Search over share of S replaced by Te for a given lattice parameter a of Cu2HgGeS4 (I-42m)

This section determines, by PBEsol calculations in GPAW, the share of S replaced by Te that brings the lattice parameter a of Cu2HgGeS4 (I-42m) to 6.12 Å with a tolerance of 0.03 Å. It should be borne in mind that the workflow permits runs at 0, 25, 50, 75 and 100 % alone.

At 75 %, the starting point, the result is 5.97 Å.

Since the result falls short of the target and one run alone cannot indicate the direction, a second run at 50 % is made. This gives 5.81 Å.

A straight line through the last two runs reaches the target at about 98 %. The nearest available setting is 100 %, which gives 6.13 Å.

This is within tolerance of the target, so the search ends here.